Al2AsP (P3m1): finding the biaxial strain in the (10-10) plane that gives the wanted minimum optical phonon frequency

The minimum optical phonon frequency of Al2AsP (P3m1) should come to 89.01 cm⁻¹ (tolerance 0.60 cm⁻¹). The biaxial strain in the (10-10) plane is varied, and each setting is calculated with PBE+D3 in CP2K 2026.2. The available settings are -1.5, 0, +1.5 and +3 %, and no others can be run.

At +1.5 % the result is 90.07 cm⁻¹. With the value above target, the next run goes to +3 % to see the trend. It gives 92.34 cm⁻¹.

Wrong direction. The next run goes to the other side, 0 %, and gives 87.31 cm⁻¹. Between 0 % and +1.5 % the result passes 89.01 cm⁻¹, yet both miss the tolerance. There is no setting in between. Best available: +1.5 %, giving 90.07 cm⁻¹. By a straight line between the two, the target would be reached at roughly +0.9 %.